The search concerns VB2 (P6/mmm) and asks which share of V replaced by Mo brings its mean nearest-neighbour distance to 1.9069 Å, within 0.0030 Å. The answer is obtained from PBEsol calculations in VASP 6.6.1. Calculations are available only at 0, 33.3, 66.7 and 100 %.

Initially, a run is made at 100 %. It returns 1.9596 Å. A value that is too high at the very edge of the range leaves only one direction open. Accordingly, 66.7 % is tried next, with a result of 1.9386 Å. The result approached the target without reaching it, so the search continues in the same direction. At 0 % the value is 1.9082 Å. With this result inside the tolerance, the search is complete after three runs.

A complete list of the runs, in the order in which they were made, is given in the table below.

```
share replaced (%)  mean nearest-neighbour distance (Å)
100                                              1.9596
66.7                                             1.9386
0                                                1.9082
```